## Poisson's ratio of ZnSe (wurtzite) against share of Zn replaced by Hg, aiming for a target value

Aim: find the share of Zn replaced by Hg at which ZnSe (wurtzite) has a Poisson's ratio of 0.311, within 0.001. The runs use Stillinger-Weber in LAMMPS. The set-up allows 0, 25, 50, 75 and 100 % only, so any answer has to come from one of these.

At 75 % the calculation returns 0.332. The value is above the target. With only one point the direction is unknown, so we try 100 %, which gives 0.337. The change was in the wrong direction, so 50 %, on the opposite side, is tried next. It gives 0.330. The last step went the right way but not far enough, so the next run is at 25 %, further on. It gives 0.321. That step helped but fell short, and the next run goes on to 0 %. Result: 0.311. That is near enough to 0.311. Search finished after five runs.